The question for this entry: at which biaxial strain in the (001) plane does the Fermi velocity of NbC (rock salt) reach 7.80 ×10⁵ m/s, within 0.01 ×10⁵ m/s? We answer it with PBE calculations in VASP 6.6.1. Runs are possible only at -0.8, 0, +0.8 and +1.6 %.

The first run, at 0 %, gives 8.02 ×10⁵ m/s. We are above the target and do not yet know which way to move. So the next run is at +1.6 %, which gives 7.80 ×10⁵ m/s. That is within the tolerance, so the search ends here.